# Selection from crystals of space group C2/m by band gap

Target: a band gap of 4.2 eV within 0.2 eV, among 15 crystals of space group C2/m. Each candidate was calculated individually with HISS using the unnamed code. The candidates and their known values of mean atomic mass are given in the table below.

| candidate | mean atomic mass (u) |
|---|---|
| NiCuAg2Sn4 | 101.6 |
| Al2NiS4 | 34.4 |
| Y2C3N6 | 27.1 |
| Ti2NiS4 | 40.4 |
| LaYO3 | 55.2 |
| GdGaO3 | 55.0 |
| TaIr5 | 190.3 |
| Co2NiCuSn4 | 89.4 |
| TaPd5 | 118.8 |
| NiCuAu2Sn4 | 123.9 |
| Ga2O3 | 37.5 |
| SnPb3Te4 | 156.3 |
| AlGa2Cu3O6 | 37.8 |
| AlGa2Au3O6 | 71.1 |
| CoRu5Sn6 | 106.4 |

Among crystals of space group C2/m, a higher mean atomic mass has mostly gone with a smaller band gap in earlier results, and the selection was made accordingly.

The calculation for SnPb3Te4, taken first, yields 1.0 eV. This is below the target, so a crystal with a lower mean atomic mass was chosen next: NiCuAg2Sn4, whose mean atomic mass is 101.6 u. It gives 0.0 eV. Against the rule of thumb, NiCuAg2Sn4 lies further from the target. Other factors than the mean atomic mass evidently matter. The search continues. To raise the result, a candidate with a lower mean atomic mass was selected: Y2C3N6, with 27.1 u. It gives 4.1 eV. This crystal meets the criterion, and the search stops here.